**Finding a crystal with a chosen effective electron mass among crystals that contain oxygen**

Which of 10 crystals that contain oxygen has an effective electron mass of 0.37 mₑ, within 0.02 mₑ? To answer this, candidates are calculated one after another with vdW-DF-cx in SIESTA 5.4.2. The band gap of each candidate is known from earlier calculations and is listed in the table below.

<table>
<tr><th>candidate</th><th>structure</th><th>band gap (eV)</th></tr>
<tr><td>ScInO3</td><td>C2/m</td><td>2.7</td></tr>
<tr><td>LaCuO2</td><td>R-3m</td><td>2.6</td></tr>
<tr><td>CrWO6</td><td>Amm2</td><td>1.0</td></tr>
<tr><td>ZnO</td><td>P4_2/mnm</td><td>1.0</td></tr>
<tr><td>AlInO3</td><td>R-3c</td><td>2.0</td></tr>
<tr><td>ScAgO2</td><td>P6_3/mmc</td><td>2.1</td></tr>
<tr><td>MgZn2O3</td><td>Imm2</td><td>1.6</td></tr>
<tr><td>CaH12Br2O6</td><td>P321</td><td>4.4</td></tr>
<tr><td>BaTiO3</td><td>R3m</td><td>2.2</td></tr>
<tr><td>KLaSn2O6</td><td>P4/mmm</td><td>0.9</td></tr>
</table>

Among crystals that contain oxygen, a larger band gap has mostly come with a larger effective electron mass in earlier results. The search used this to decide which candidate to try. The first calculation, for ScAgO2, gives 0.56 mₑ. Because this is too high, we move to a smaller band gap and calculate ZnO, whose band gap is 1.0 eV. This gives 0.17 mₑ. A linear estimate from the last two results points to a band gap of about 1.6 eV. The closest remaining candidate is MgZn2O3, with 1.6 eV, which gives 0.23 mₑ. The result is below the target, so we choose a crystal with a larger band gap, namely AlInO3 (2.0 eV). It gives 0.28 mₑ. The target was 0.37 mₑ. Judging by the results and the guiding rule, this requires a band gap from 2.0 eV to 2.1 eV. No candidate left to try has a value in this window, so the search stops. The nearest value found was 0.28 mₑ, for AlInO3.